## Mean nearest-neighbour distance of Ti3SnSe8 (single layer) as a function of biaxial strain in its plane

This memo describes a search for the biaxial strain in its plane at which Ti3SnSe8 (single layer) has a mean nearest-neighbour distance of 2.588 Å, with a tolerance of 0.001 Å. The calculations use CHGNet 0.3.0 in the chgnet package. Only the following settings can be evaluated: -2, -1, 0, +1 and +2 %.

A first calculation at +2 % yields 2.604 Å.

The value so far is too high. Since stretching a crystal usually moves its atoms apart, the next run uses 0 %, which gives 2.597 Å.

Drawing a straight line through the two most recent results gives an estimate of about -2.6 %. At -2 %, the nearest setting available, the value is 2.589 Å.

This satisfies the tolerance, and the search is concluded.